# The biaxial strain in the (100) plane at which TiO2 (Pbcn) reaches the target strain normal to the plane

This search looks for the biaxial strain in the (100) plane at which the strain normal to the plane of TiO2 (Pbcn) equals 0.9 %, with a tolerance of 0.2 %. The calculations are done with rigid-ion Morse in LAMMPS. Results can be obtained at -2, -1, +1 and +2 %, but not at intermediate settings.

The first run, at +1 %, gives −0.8 %. So far the result is too low. It is known that a crystal that is stretched in a plane usually gets thinner across it. The search therefore moves to −2 %, which gives 1.6 %. A straight line through the last two runs reaches the target at about −1.1 %. The nearest available setting is −1 %, which gives 0.8 %. The target was 0.9 %. This result is within the tolerance, so no further run is needed.